Which strain along [010] under uniaxial stress brings the density of Al3GaIn2N6 (Cm) to 5.262 g/cm³, within 0.004 g/cm³? PBEsol calculations in VASP are made at several settings to find out. The available settings are limited to -1.6, -0.8, 0, +0.8 and +1.6 %.

A first calculation at 0 % yields 5.281 g/cm³.
It is known that stretching a crystal usually lowers its density. The value so far being too high, +1.6 % was chosen next and gave 5.243 g/cm³.
A linear estimate from the last two results puts the target near +0.80 %. The closest setting is +0.8 %, which gives 5.262 g/cm³.
This lies within the tolerance of the target, so the search ends.